Using LDA in PySCF, I searched for the number of layers at which WS2 (P6_3/mmc) has a minimum direct gap of 1.923 eV, within 0.003 eV. I had relaxed the crystal structures with PBE+D3(BJ) before these calculations. Only the settings 1, 2, 3 and 4 layers are open to calculation here.

I started at 2 layers, which gives 1.960 eV.
The value is too high. With a single run the direction is not yet clear, so I tried 1 layer next, which gives 2.005 eV.
Wrong direction. On the other side, at 4 layers, the result is 1.923 eV.
That result lies close enough to the target of 1.923 eV, and the search stops after three runs.